Out of 10 films that contain nickel we seek one whose density of states near the Fermi level is 1.692 states/eV per atom to within 0.040 states/eV per atom, computing the density of states near the Fermi level for one candidate at a time with PBEsol in GPAW. The table below summarises the mean nearest-neighbour distance for each candidate, taken from earlier calculations.

```json
[
  {"candidate": "NiGe(110)", "crystal structure": "Pnma", "film": "7.2 Å", "mean nearest-neighbour distance (Å)": 2.286},
  {"candidate": "NiPtW(100)", "crystal structure": "Imm2", "film": "6.8 Å", "mean nearest-neighbour distance (Å)": 2.536},
  {"candidate": "SrNi2GeAs(101)", "crystal structure": "–", "film": "8 Å, Ge at the surface", "mean nearest-neighbour distance (Å)": 2.423},
  {"candidate": "NiAu2(110)", "crystal structure": "–", "film": "9 Å, Ni at the surface", "mean nearest-neighbour distance (Å)": 2.521},
  {"candidate": "Ni2Cu(100)", "crystal structure": "I4/mmm", "film": "4.9 Å", "mean nearest-neighbour distance (Å)": 2.375},
  {"candidate": "TiAl6Ni(010)", "crystal structure": "C2/m", "film": "3.9 Å", "mean nearest-neighbour distance (Å)": 2.494},
  {"candidate": "AlNi(11-20)", "crystal structure": "R-3m", "film": "5.4 Å", "mean nearest-neighbour distance (Å)": 2.408},
  {"candidate": "NiW2(110)", "crystal structure": "I4/mmm", "film": "9.0 Å", "mean nearest-neighbour distance (Å)": 2.577},
  {"candidate": "ZrHfNi2(001)", "crystal structure": "–", "film": "8 Å, Zr at the surface", "mean nearest-neighbour distance (Å)": 2.549},
  {"candidate": "TiNiGe2(100)", "crystal structure": "Pmn2_1", "film": "5.8 Å", "mean nearest-neighbour distance (Å)": 2.481}
]
```

In earlier results for films that contain nickel, those with a larger mean nearest-neighbour distance mostly also had a higher density of states near the Fermi level. This trend is used to decide which candidate to try next.

Candidate 1 is AlNi(11-20), giving 0.592 states/eV per atom. The value is too low. We move to a larger mean nearest-neighbour distance and take NiW2(110) (2.577 Å), which gives 1.706 states/eV per atom. The deviation is within the tolerance. The crystal sought has therefore been found after two runs.